# Dependence of the band gap of AlGaIn2S6 (P-6m2) on pressure

Calculations with HSE06@PBE in GPAW 26.7.0 are used to find the pressure at which AlGaIn2S6 (P-6m2) attains a band gap of 1.40 eV, to within 0.01 eV. The calculations start from structures that had already been relaxed with PBEsol. Calculations are available only at the settings 0, 0.5, 1 and 2 GPa.

The opening run is made at 2 GPa and gives 1.44 eV. The value from the first run, made at the end of the available range, is too high. The search accordingly moves to the settings that remain on one side, beginning with 0.5 GPa, which gives 1.33 eV. A linear estimate from the last two results places the target near 1.45 GPa. The closest setting available, 1 GPa, yields 1.37 eV. The search ends without a setting that satisfies the tolerance. The results for 1 GPa and 2 GPa, adjacent among the available settings, bracket the target of 1.40 eV without falling within the tolerance of it. The closest result is 1.37 eV, obtained with 1 GPa. A straight line between the two results meets the target near 1.43 GPa.